# Finding the share of In replaced by Al that gives InAs (zinc blende) the wanted maximum zone-centre vibration frequency

The goal is a maximum zone-centre vibration frequency of 393 cm⁻¹ for InAs (zinc blende), within 3 cm⁻¹. We vary the share of In replaced by Al and calculate each setting with LDA in SIESTA. Only 25, 50, 75 and 100 % are available as settings for the runs.

At 75 %, the first calculation yields 371 cm⁻¹. This is too low, and one run does not show which way to go, so we try 50 % next. It gives 356 cm⁻¹. We move away from the target, so the next run goes the other way, to 100 %, and yields 392 cm⁻¹. That is within the tolerance, so no further runs are needed.

The following table collects the runs described above in the order in which they were carried out.

| share replaced (%) | max. vibration at Γ (cm⁻¹) |
|---|---|
| 75 | 371 |
| 50 | 356 |
| 100 | 392 |